Identifying a crystal with a prescribed density among crystals of two elements

Among 13 crystals of two elements, one with a density of 4.6 g/cm³ within 0.4 g/cm³ is sought. Candidates are calculated one after the other with revPBE using GPAW.

The following table lists the known mean atomic mass of each candidate.

| candidate | structure | mean atomic mass (u) |
|---|---|---|
| Si7C | P-43m | 26.08 |
| HfN | NiAs type | 96.25 |
| CoSi2 | fluorite | 38.37 |
| CdF2 | fluorite | 50.14 |
| Ta4Ge3 | C2/m | 134.53 |
| TiH2 | fluorite | 16.63 |
| ZrAs | P6_3/mmc | 83.07 |
| VAl2 | P6/mmm | 34.97 |
| SiO2 | rutile | 20.03 |
| Al5Ir | R-3c | 54.52 |
| Si3Pb | P-4m2 | 72.86 |
| AgIr | P4/mmm | 150.05 |
| YTe | NiAs type | 108.25 |

In selecting candidates, use is made of the observation, based on earlier results for crystals of two elements, that a higher mean atomic mass is mostly associated with a higher density.

For Al5Ir, the first crystal considered, the density comes out as 5.8 g/cm³. The result is above the target, which points to a crystal with a lower mean atomic mass. For CoSi2, with a mean atomic mass of 38.37 u, the value obtained is 4.9 g/cm³. CoSi2 meets the target with 4.9 g/cm³, after two runs.